Choice of biaxial strain in the (001) plane for a target minimum direct gap of SiGeO4 (Cmmm)

We search for the biaxial strain in the (001) plane that brings the minimum direct gap of SiGeO4 (Cmmm) to 3.29 eV, within 0.04 eV, using PBE calculations in FLEUR. Before the calculations, each structure was relaxed with PBEsol. Calculations are available only at -3, -1.5, 0, +1.5 and +3 %.

The first run, at 0 %, gives 3.10 eV.

This is too low, and one run does not show which way to go. A second run at −1.5 % gives 3.31 eV.

At −1.5 %, with 3.31 eV, the target is met. In total, two runs were needed.